For Ga4In4Se7S (P3m1) we seek the pressure that brings its density to 6.326 g/cm³, allowing a tolerance of 0.040 g/cm³. The calculations are run with LDA in VASP. Runs are available at 0, 2, 4 and 8 GPa only, so the answer must be sought among these settings.

The opening run is made at 0 GPa, and it returns 5.458 g/cm³. Our value is too low at this stage. Since pressure raises the density, the next setting to try is 2 GPa, and it gives 5.752 g/cm³. The straight line through the last pair of points crosses the target at about 5.9 GPa, so the next run is at 4 GPa, the nearest setting. It yields 5.971 g/cm³. A straight line through the last two runs reaches the target at about 7.2 GPa. The nearest available setting is 8 GPa, which gives 6.322 g/cm³. This is within the tolerance, so the search stops here.